The task is to find, among 10 crystals of space group I-4, one whose band gap is 6.067 eV to within 0.100 eV. Each candidate is calculated in turn with MS2 in GPAW 26.7.0. The crystal structures were relaxed beforehand with a different method, PBE.

For every candidate we already know the mean atomic mass, as the following table shows.

```
candidate   mean atomic mass (u)
AlPO4                      20.33
K2HgSiSe4                  77.84
SiGeO4                     27.45
AlGaAg2Te4                102.86
LuYV2O8                    41.15
ZrHfSi2O8                  37.82
Al2GaBN4                   23.82
ZrHfGe2O8                  45.25
GaPO4                      27.45
K2CdSiSe4                  66.82
```

The search is guided by a trend seen in earlier results for crystals of space group I-4, where a higher mean atomic mass mostly goes with a smaller band gap.

Our first calculation is for SiGeO4, with a result of 5.042 eV. Too low. We therefore choose AlPO4, with a lower mean atomic mass of 20.33 u, and obtain 6.088 eV. So this crystal fits the target within the tolerance, and we stop here.